We now ask which of 12 crystals of space group Cm has an effective electron mass of 1.067 mₑ, within 0.040 mₑ. The effective electron mass is calculated with PBE in CP2K, one candidate at a time. The crystal structures used here had been relaxed beforehand with r2SCAN.

The table below summarizes the band gap of each candidate, taken from earlier calculations.

| candidate | band gap (eV) |
|---|---|
| YAlO3 | 2.24 |
| AlGaIn4N6 | 0.50 |
| Zn4Cd2Te3S3 | 0.50 |
| Y2ZrSiO7 | 4.71 |
| Zr3Hf3N4O6 | 2.78 |
| LaY5Al2O12 | 4.47 |
| Al4In2SbAs3P2 | 0.81 |
| Y2HfSiO7 | 4.72 |
| Y2TiSiO7 | 4.31 |
| ZnSiO3 | 0.93 |
| NaLaZrHfO6 | 3.83 |
| Al3Ga4As7 | 1.04 |

The choice is guided by what earlier results show for crystals of space group Cm. Within this group, a larger band gap mostly comes with a larger effective electron mass.

We start the search with Al4In2SbAs3P2 and obtain 0.106 mₑ. That lies below the target, so we look for a larger band gap. The choice is Zr3Hf3N4O6, whose band gap is 2.78 eV, and the result is 1.049 mₑ. This is close enough to the target, so we have found the crystal in question.